A search of crystals that contain gadolinium for a given longitudinal speed of sound

Which of 14 crystals that contain gadolinium reaches a longitudinal speed of sound of 3.376 km/s, within 0.100 km/s? Candidates are calculated one after another with SevenNet-0 in SevenNet 0.13.0. The table gives the known mean atomic mass of every candidate.

| candidate | mean atomic mass (u) |
|---|---|
| GdY3Al4O12 (Pm) | 36 |
| LaGdO3 (P3m1) | 69 |
| Gd3TiC (Pm-3m) | 106 |
| Ce2GdO3 (P-3m1) | 81 |
| GdGa3O6 (C2/m) | 46 |
| GdCN2F (Cmcm) | 43 |
| GdCu (CsCl type) | 110 |
| GdAg (CsCl type) | 133 |
| GdGaO3 (C2/m) | 55 |
| GdY2Fe9 (R3m) | 70 |
| GdSiO (R-3m) | 67 |
| Gd2TiN3 (Immm) | 67 |
| Gd3ZnC (Pm-3m) | 110 |
| GdPtBi (P4_2/mmc) | 187 |

For crystals that contain gadolinium, earlier results link a higher mean atomic mass to a lower longitudinal speed of sound in most cases. This trend guides which candidate comes next. The first candidate is Ce2GdO3, with a longitudinal speed of sound of 5.256 km/s. The result is above target. Next is GdAg, with a higher mean atomic mass of 133 u, giving 3.062 km/s. To raise the value, GdCu (mean atomic mass 110 u, so lower) is tried: 3.351 km/s. With this result inside the tolerance, this crystal is the answer. The search ends.